Using PBEsol in VASP 6.6.1, the mean nearest-neighbour distance of Ba3SrZr2O8 (Amm2) is calculated at several values of the strain along [001] under uniaxial stress until it comes to 2.2037 Å, within 0.0020 Å. The calculations are limited to -1.5, 0, +1.5 and +3 %, and no other settings are possible.

The first run, at 0 %, gives 2.2185 Å.

The value so far is too high. Since stretching a crystal usually moves its atoms apart, the next setting should lie on the side that corrects this, so the next run uses -1.5 %. It gives 2.2032 Å. This is within the tolerance, so the search stops here.